**Selecting from films that contain iron by net spin moment per atom**

We searched 12 films that contain iron for a net spin moment per atom of 1.7 μB within 0.1 μB, calculating one candidate at a time with PBEsol in the unnamed plane-wave code. Earlier calculations give the density of states near the Fermi level of each candidate:

| candidate | crystal structure | film | DOS within 0.2 eV of the Fermi level (states/eV per atom) |
|---|---|---|---|
| FeCo3(11-20) | P-6m2 | 3.7 Å | 1.1 |
| Fe3Sn(110) | Fm-3m | 4.2 Å | 0.9 |
| Fe6NiPt(111) | – | 8 Å, Ni at the surface | 1.3 |
| Fe3Co5Pt2(110) | – | 10 Å, Pt at the surface | 0.9 |
| MnFeSeS(11-20) | R3m | 5.2 Å | 0.8 |
| FeSn(10-10) | P6/mmm | 16.5 Å | 0.8 |
| Al5FeCu4(010) | C2/m | 4.0 Å | 0.6 |
| Fe2As(001) | P4/nmm | 5.8 Å | 0.7 |
| FeCoB(110) | Fmmm | 5.3 Å | 0.9 |
| FeCo2(001) | Cmcm | 4.1 Å | 1.1 |
| LaFeSi(100) | P4/nmm | 4.0 Å | 0.4 |
| Mn2FeCuPd2Si2(110) | – | 8 Å, Cu at the surface | 0.5 |

For films that contain iron, earlier results mostly pair a higher density of states near the Fermi level with a larger net spin moment per atom, and this guides the search. The first candidate is FeCo3(11-20), with a net spin moment per atom of 2.1 μB. Since the value is too high, we pick Fe3Sn(110) with its lower density of states near the Fermi level (0.9 states/eV per atom) and obtain 1.8 μB. This lies close enough to the target of 1.7 μB, which makes this crystal the answer.